To find a crystal among 12 crystals that contain titanium with a mean nearest-neighbour distance of 2.822 Å (within 0.030 Å), candidates were calculated one after another at the HSE06 level using the unnamed code.

The following table lists the mean atomic mass, already known, for each of the candidates.

```
candidate    structure  mean atomic mass (u)
BaNaTi2O6       P4/mmm                    35
TiAu4             I4/m                   167
Ti2TaC3           Immm                    52
TiAl5Ir         P4/mmm                    54
TiMo2N          P4/nmm                    63
Ti4CN2           I-4m2                    33
Ti2AlMo         P4/mmm                    55
ZrHfTiN3          Imm2                    60
Ti3Co2Cu        P4/mmm                    54
Zr2HfTiO8         Cmm2                    45
Ti2TaGe6          C222                    79
Zr4Ti4ZnAg3       I4mm                    79
```

Among crystals that contain titanium, a higher mean atomic mass has mostly gone with a larger mean nearest-neighbour distance in earlier results, and the choice of candidates is guided by this.

The first candidate is Ti4CN2, with a calculated mean nearest-neighbour distance of 2.059 Å.

Being too low, this led us to a candidate with a higher mean atomic mass, namely Ti2TaGe6 (79 u), for which the calculation gives 2.649 Å.

Since the result falls short of the target, we moved to a higher mean atomic mass and calculated TiAu4 (167 u), obtaining 2.798 Å.

After three runs, TiAu4 yields 2.798 Å, which satisfies the target.